## Searching among films with (110) faces for a chosen electron affinity

Which of 10 films with (110) faces has an electron affinity of 4.670 eV, within 0.100 eV? Calculations with TPSS in VASP 6.6.1, one candidate at a time, can find out. These values rest on structures that had already been relaxed with a different method, r2SCAN.

For every candidate, the band gap is known from previous calculations:

| candidate | crystal structure | film | band gap (eV) |
|---|---|---|---|
| Cd2TeSe(110) | Pmn2_1 | 8.0 Å | 1.2 |
| InN(110) | zinc blende | 12.5 Å | 0.3 |
| Na2PtH6(110) | Fm-3m | 5.1 Å | 4.5 |
| SnO2(110) | rutile | 6.8 Å | 1.4 |
| H4BrN(110) | P-43m | 5.6 Å | 4.1 |
| ZnSe(110) | zinc blende | 6.0 Å | 2.2 |
| InSb(110) | zinc blende | 4.7 Å | 1.1 |
| AlP(110) | zinc blende | 17.4 Å | 1.3 |
| ZnF2(110) | rutile | 6.8 Å | 3.7 |
| NaI(110) | rock salt | 11.3 Å | 3.5 |

Previous results offer a hint for films with (110) faces: where the band gap is larger, the electron affinity is mostly smaller.

A calculation for Cd2TeSe(110) opens the search and yields 4.267 eV. Since the value is below the target, InSb(110) follows, its band gap of 1.1 eV being smaller. It returns 3.663 eV. The rule of thumb fails for InSb(110), whose result moves away from the target. Something besides band gap matters, so more candidates follow. To bring the value up, a crystal with a smaller band gap is chosen: InN(110), at 0.3 eV. It gives 4.713 eV. This crystal fits, and the search ends here.